Below, the pressure is varied for BaO (rock salt) until its minimum direct gap lies within 0.02 eV of 1.72 eV. The calculations were done in FLEUR with LDA. Before these calculations, all structures had been relaxed with r2SCAN. Keep in mind that runs exist for 0, 2, 4 and 8 GPa only.

We start at 8 GPa, which gives 1.56 eV.

With the first run at the edge of the range and its value too low, there is just one direction left. We continue with 4 GPa and obtain 1.73 eV. This is within the tolerance, so the search stops here.